We looked for the biaxial strain in the (0001) plane at which the volume per atom of Fe2Co (R32) comes to 9.588 Å³, give or take 0.020 Å³. All runs were done with PBEsol in VASP. The available runs cover -2.25, -1.5, -0.75 and 0 %, and nothing in between or beyond.

Starting at 0 %, we get 9.802 Å³.

So far the result is too high. We know that stretching a crystal usually gives it more volume, so the search moves to −1.5 %. That run gives 9.586 Å³. This is close enough to the target of 9.588 Å³, and the search ends after two runs.